Ru4GeSn3 (R3): setting the bulk modulus by way of the share of Ru replaced by Os

The question here is at which share of Ru replaced by Os the bulk modulus of Ru4GeSn3 (R3) reaches 176.03 GPa, within 1.00 GPa, and we answer it with MACE-MPA-0 calculations in MACE 0.3.16. We're limited here, because the only settings available for a run are 25, 50, 75 and 100 %.

Our opening run at 25 % yields 152.92 GPa. An extreme setting was tried first, and its value is too low. The search therefore moves to the remaining side, starting with 75 %, which yields 167.31 GPa. Since the last step went the right way without reaching the target, 100 % is next, and it gives 175.67 GPa. That result is within the tolerance, and the search ends.

Below, the runs we just went through are gathered into a single table, kept in the order they were done.

\begin{tabular}{lr}
\hline
share replaced (\%) & bulk modulus (GPa) \\
\hline
25 & 152.92 \\
75 & 167.31 \\
100 & 175.67 \\
\hline
\end{tabular}